A crystal with a chosen mean nearest-neighbour distance among crystals of three elements

I looked for a crystal with a mean nearest-neighbour distance of 2.835 Å, within 0.030 Å, among 16 crystals of three elements, working through them one at a time with MACE-MPA-0 in MACE. I started from the known mean atomic mass of each candidate, listed in the table below.

| candidate | structure | mean atomic mass (u) |
|---|---|---|
| In2AsP | P3m1 | 84 |
| GdTlHg | P6_3/mmc | 187 |
| Hf3SiO8 | Pmm2 | 58 |
| Ti3V2N5 | Immm | 32 |
| In2NiS4 | spinel | 60 |
| Al3GaP4 | P-43m | 34 |
| ScIn2N3 | Cc | 53 |
| ScTaGe4 | F222 | 86 |
| Mg3Te2Se | Imm2 | 68 |
| Li2ZnGe | F-43m | 38 |
| ZrHfZn2 | P4mm | 100 |
| Al2BiSb | R3m | 96 |
| CaNbO3 | cubic perovskite | 36 |
| La5AlO9 | R3 | 58 |
| ZnGeN2 | R-3m | 42 |
| Mg3Zr2O7 | Cmc2_1 | 31 |

Among crystals of three elements, a higher mean atomic mass has mostly gone with a larger mean nearest-neighbour distance in earlier results, which helped decide which candidate to try. The search began with Mg3Te2Se, at 2.671 Å. Being too low, the result pointed to a crystal with a higher mean atomic mass. That was ScTaGe4, at 86 u, with a result of 2.707 Å. That is too low, so next I took a crystal with a higher mean atomic mass: ZrHfZn2, whose mean atomic mass is 100 u. It gave 2.817 Å. This is therefore the crystal the search was meant to find, reached after three runs.